Goal: a basal-plane lattice thermal conductivity at 300 K of 462.99 W/(m K) for BN (P6_3/mmc), within 20.00 W/(m K), by choice of pressure. The runs are done with rev-vdW-DF2 in VASP 6.6.1. The calculations can be set up for the following settings and no others: 0, 2, 4 and 8 GPa.

A first run at 2 GPa returns 383.71 W/(m K).

This is too low, and one run does not show which way to go. A second run at 4 GPa gives 433.79 W/(m K).

Still on the same side of the target, we go on to 8 GPa. This gives 508.90 W/(m K).

The search ends without a setting inside the tolerance. The results for 4 GPa and 8 GPa, which are neighbours, enclose the target of 462.99 W/(m K). Of these, 4 GPa comes closest with 433.79 W/(m K). Drawing a straight line between them gives about 5.6 GPa for the target.